Searching films that contain calcium for a wanted ionisation energy

This search covers 9 films that contain calcium. The goal is an ionisation energy of 4.551 eV, within 0.100 eV. Candidates are calculated one at a time with PBE0@PBE in GPAW. The structures used here come from an earlier relaxation with r2SCAN.

For each candidate, the band gap is already known from previous calculations. The table collects them.

```
candidate       crystal structure    film  band gap (eV)
CaSe(110)               rock salt  10.4 Å            3.5
Ca2PI(11-20)                 R-3m  17.2 Å            3.0
CsCaBr3(10-10)           P6_3/mmc   6.7 Å            6.6
CaC2(010)                    C2/c   4.1 Å            5.6
CaGaGeH(11-20)               P3m1   6.2 Å            1.4
CaSO4(100)                   Cmcm   7.0 Å            8.2
CaCd2C3N6(010)               C2/m  10.7 Å            4.5
CaCN2(11-20)                 R-3m   7.4 Å            4.7
CaCd2P2(11-20)              P-3m1   8.6 Å            2.0
```

We know something about films that contain calcium from earlier results. Their band gap and ionisation energy mostly rise together. So a candidate with a larger band gap likely has a higher ionisation energy.

We begin with CaCd2P2(11-20), which gives 5.017 eV.

This is too high. So we pick a crystal with a smaller band gap: CaGaGeH(11-20), with 1.4 eV. It gives 4.591 eV.

This crystal meets the tolerance. The search ends after two runs.